## Matching a desired mean nearest-neighbour distance within crystals that contain gallium

The question is which of 11 crystals that contain gallium has a mean nearest-neighbour distance of 2.604 Å, within 0.030 Å. Candidates were calculated one after another with MS2 using VASP. Known values of mean atomic mass for the candidates are given in the table.

```
candidate    structure  mean atomic mass (u)
MgGaInO4           R3m                    39
GaN        zinc blende                    42
Y2GaInO6         P-6m2                    46
AlGaAsN            R3m                    46
GaAl3N4          P-43m                    26
AlGaSbAs          P3m1                    73
Sc3AlGaN5           Cm                    30
GaIn7As8          Pmm2                    92
YGa2            P6/mmm                    76
GaAlP2             R3m                    40
GaAlSb2           C222                    85
```

In the search, use was made of the tendency, seen in earlier results for crystals that contain gallium, of a higher mean atomic mass to go mostly with a larger mean nearest-neighbour distance.

For GaN, the first candidate, the calculation gave 1.935 Å.

Too low a result led to the choice of a crystal with a higher mean atomic mass, namely GaIn7As8 (92 u), which yielded 2.592 Å.

The result matches the target of 2.604 Å, and the search among the crystals was ended.